# Finding the biaxial strain in the (0001) plane at which AuPt (WC type) reaches a target Fermi velocity

We sought the biaxial strain in the (0001) plane at which the Fermi velocity of AuPt (WC type) reaches 6.3 ×10⁵ m/s, within 0.1 ×10⁵ m/s, using PBEsol calculations in the unnamed code. Only the settings 0, +0.75, +1.5 and +2.25 % are accessible in the present set of runs.

At +0.75 %, the initial calculation yields 6.9 ×10⁵ m/s. Being too high, the result alone does not indicate the way to go, so we tried 0 % next and obtained 7.3 ×10⁵ m/s. Because the previous step led away from the target, we tried +1.5 % instead, which yields 6.6 ×10⁵ m/s. The linear estimate from the last two runs is about +2.14 %. Choosing the nearest setting, +2.25 %, gives 6.3 ×10⁵ m/s. Since this result is within the tolerance, no further runs were needed. In total, the search took four runs.

All calculations from this search appear in the following table, in the order in which they were run.

| strain (%) | mean Fermi velocity (×10⁵ m/s) |
|---|---|
| 0.75 | 6.9 |
| 0 | 7.3 |
| 1.5 | 6.6 |
| 2.25 | 6.3 |